### Tuning the mean nearest-neighbour distance of SrSnO3 (I4/mcm) through the pressure

Here is our question. At which pressure does the mean nearest-neighbour distance of SrSnO3 (I4/mcm) reach 2.156 Å, within 0.001 Å? We answer it with PBEsol calculations in GPAW 26.7.0. Keep in mind that only a few settings are available. They are 0, 1.5, 3 and 6 GPa.

At 0 GPa, the first calculation yields 2.158 Å. The current value is too high. Here the physics helps, since pressure usually brings the atoms closer together. The next setting is therefore 1.5 GPa. It gives 2.151 Å. Between 0 GPa and 1.5 GPa there are no more settings to try. The target of 2.156 Å sits between their two results. Both results fall outside the tolerance. We report 0 GPa as the closest, with 2.158 Å. A straight line through both results meets the target near 0.4 GPa.